Locating a prescribed lattice parameter c within crystals of the WC type

The aim is to find, among 10 crystals of the WC type, one with a lattice parameter c of 2.6095 Å, within 0.0700 Å. Candidates are calculated one after the other with LDA in GPAW 26.7.0. For each candidate, the mean atomic mass is known in advance. The table lists it.

| candidate | mean atomic mass (u) |
|---|---|
| AlMo | 61 |
| LaY | 114 |
| TaP | 106 |
| BP | 21 |
| AgPt | 151 |
| VSe | 65 |
| NbC | 52 |
| CuIr | 128 |
| ZnNi | 62 |
| LiIr | 100 |

The choice of the next candidate follows a trend from earlier results for crystals of the WC type: where the mean atomic mass is higher, the lattice parameter c is mostly larger as well.

Run 1: AgPt, with a lattice parameter c of 4.7022 Å. Too high. A crystal with a lower mean atomic mass is chosen, ZnNi (62 u), and gives 3.9366 Å. The result exceeds the target. Next comes BP, whose mean atomic mass is lower at 21 u. Result: 2.6224 Å. The crystal meets the criterion, so no further candidate is needed. Total: three runs.